The question here is at which strain along [010] under uniaxial stress the transverse strain of TiSi (Pnma) reaches 0.24 %, within 0.05 %. We answer it with PBEsol calculations in GPAW. The calculations are restricted to the following settings: -1.6, -0.8, +0.8 and +1.6 %.

The initial setting is +0.8 %, and it gives −0.23 %. Because a crystal that is stretched in one direction usually shrinks across it, a result that is too low tells us which side of the range to try next. We therefore choose −1.6 % and obtain 0.49 %. Drawing a straight line through the two most recent points gives roughly −0.77 % for the target. The closest setting we can use is −0.8 %, and it yields 0.24 %. The result is close enough to the target of 0.24 %, and the search stops after three runs.

All runs discussed so far are summarized in the following table, listed in the sequence in which they were carried out.

```json
[
  {"strain (%)": 0.8, "transverse strain (%)": -0.23},
  {"strain (%)": -1.6, "transverse strain (%)": 0.49},
  {"strain (%)": -0.8, "transverse strain (%)": 0.24}
]
```